# Screening crystals of space group P4mm for a target mean nearest-neighbour distance

Target mean nearest-neighbour distance 2.1679 Å, tolerance 0.0200 Å, among 10 crystals of space group P4mm. Calculations one candidate at a time, SevenNet-0 in SevenNet 0.13.0.

Candidates with their known mean atomic mass:

| candidate | mean atomic mass (u) |
|---|---|
| HfTi2MoN4 | 53.28 |
| CaZrO3 | 35.86 |
| NiRuSiGe | 65.12 |
| Al3CoNiPt | 65.61 |
| Al2CuPtRu2 | 85.79 |
| In2CuAu3 | 147.35 |
| Co2CuPd | 71.96 |
| Fe2Ni3Pt3 | 109.13 |
| SrCaZrSnO6 | 43.36 |
| Co2Cu4PtRu | 83.53 |

The choice of candidate relies on earlier results for crystals of space group P4mm, in which a higher mean atomic mass mostly came with a larger mean nearest-neighbour distance. The first candidate, In2CuAu3, gives 2.7831 Å. A lower mean atomic mass should lower the result. Candidate NiRuSiGe (65.12 u) gives 2.5053 Å. Since the value is above the target, CaZrO3 follows, with its lower mean atomic mass of 35.86 u. It gives 2.1031 Å. The last two results, joined by a straight line, place the target near a mean atomic mass of 40.57 u. Of the remaining candidates, SrCaZrSnO6 (43.36 u) is closest. Result 2.1676 Å. Search complete after four runs: SrCaZrSnO6, with 2.1676 Å.